**Finding the share of P replaced by As that gives GaP (zinc blende) a chosen band gap**

For GaP (zinc blende), the task is to find the share of P replaced by As at which the band gap equals 2.4 eV to within 0.1 eV. The runs below are HSE06@PBE calculations done in GPAW. For the structure relaxation, PBE was used, which is not the method behind the values shown here. The runs can only be made at the following settings: 0, 25, 50, 75 and 100 %.

The search begins with a run at 75 %, which gives 1.2 eV. This is too low, and a single run does not show which way to go. So a second run is made at 100 %. It gives 0.9 eV. Since the last step went the wrong way, the next run is at 25 %, on the other side. The result is 1.9 eV. The direction is right and the step too small. The next run, at 0 %, gives 2.3 eV. This meets the tolerance, and the search finishes.

Here is an overview of all the runs, given in the same order as they were made.

| share replaced (%) | band gap (eV) |
|---|---|
| 75 | 1.2 |
| 100 | 0.9 |
| 25 | 1.9 |
| 0 | 2.3 |